## Setting the pressure to match a wanted lattice parameter c for MgPbSeS (R3m)

Goal of this workflow: a lattice parameter c of 22.1765 Å (within 0.0300 Å) for MgPbSeS (R3m), reached by adjusting the pressure. Each run is a PBE calculation in Quantum ESPRESSO 7.5. The set of settings that can be run is fixed to 0, 2, 4 and 6 GPa.

At 0 GPa, the first calculation comes out at 22.4666 Å. The result so far is too high. Since pressure usually shortens the lattice parameters, the next run moves to 4 GPa, which gives 22.0140 Å. The last two results, joined by a straight line, point to about 2.6 GPa. Running at the nearest available setting, 2 GPa, gives 22.1947 Å. This is within the tolerance of the target, so the search stops here.

For reference, here are all of the runs from this section in the order they were made.

| pressure (GPa) | c (Å) |
|---|---|
| 0 | 22.4666 |
| 4 | 22.0140 |
| 2 | 22.1947 |